# Tuning the film height of NbSnTe2Se2 (single layer) through the biaxial strain in its plane

At what biaxial strain in its plane does the film height of NbSnTe2Se2 (single layer) reach 3.131 Å, within 0.007 Å? Calculations with PBE in GPAW 26.7.0 answer the question. Runs were possible at a fixed set of values, namely 0, +1.2, +2.4 and +4.8 %.

We start at 0 %. The result is 3.277 Å. Starting at one end of the range gave a value above the target. The search can now only go in one direction. It continues with +2.4 %. The result there is 3.193 Å. A straight line through the last two runs reaches the target at about +4.2 %. The nearest available setting is +4.8 %, which gives 3.131 Å. That counts as a match for 3.131 Å. The search stops after three runs.